### Finding a crystal with a given formation energy among crystals of three elements

Which of 11 crystals of three elements has a formation energy of -0.50 eV/atom, within 0.07 eV/atom? The formation energy is calculated for one candidate at a time with PBEsol in Quantum ESPRESSO. The table lists the known mean atomic mass of every candidate.

| candidate | mean atomic mass (u) |
|---|---|
| KAg3Cl4 (Pm-3m) | 63.06 |
| AlMoN2 (P3m1) | 37.74 |
| BaRuO3 (cubic perovskite) | 57.28 |
| CoNi3Si8 (Pmmm) | 38.31 |
| TiNbGe4 (F222) | 71.88 |
| Li8HfO6 (R-3) | 22.00 |
| AlIn2As3 (P3m1) | 80.23 |
| TaAlCu (Cmmm) | 90.49 |
| TiNi2Au (Heusler) | 90.56 |
| B6PN5 (R3) | 13.82 |
| InAgRe2 (P4/mmm) | 148.78 |

In earlier results on crystals of three elements, the formation energy was mostly higher for those with a higher mean atomic mass. This trend guides the choice.

The search starts with KAg3Cl4, which yields -0.75 eV/atom. The last result is below the target, so TiNbGe4 follows, whose mean atomic mass of 71.88 u is higher. It yields -0.48 eV/atom. This is the crystal the search was looking for. It took two runs.